Goal: an effective hole mass of 0.40 mₑ, within 0.02 mₑ. Candidates: 12 crystals of space group Cm that contain nitrogen. Method: LDA in CP2K, one candidate per run. Each candidate has a known band gap from earlier calculations. See the table.

| candidate | band gap (eV) |
|---|---|
| ScIn2BN4 | 0.750 |
| YAl3In2N6 | 1.634 |
| YScGaN3 | 1.813 |
| Al3In2BN6 | 1.831 |
| Ga3AlN4 | 2.517 |
| AlGa3In2N6 | 1.198 |
| YScIn2N4 | 1.280 |
| AlGaIn2N4 | 0.948 |
| Sc2AlGaN4 | 0.873 |
| Al4GaBN6 | 4.177 |
| Y2Sc4InN7 | 0.400 |
| Al7As2P3N2 | 0.855 |

Earlier results for crystals of space group Cm that contain nitrogen help here. In these, the effective hole mass is mostly larger when the band gap is larger.

1. First candidate: YScIn2N4. Result: 0.54 mₑ.
2. That is too high. So a crystal with a smaller band gap is next: ScIn2BN4, with 0.750 eV. It gives 0.31 mₑ.
3. From the last two results, a straight line points to a band gap near 0.957 eV. AlGaIn2N4 is nearest among the rest, at 0.948 eV. It gives 0.31 mₑ.
4. Below the target. The next candidate, AlGa3In2N6, has a larger band gap of 1.198 eV. It gives 0.39 mₑ.

This crystal matches the target. The search ends.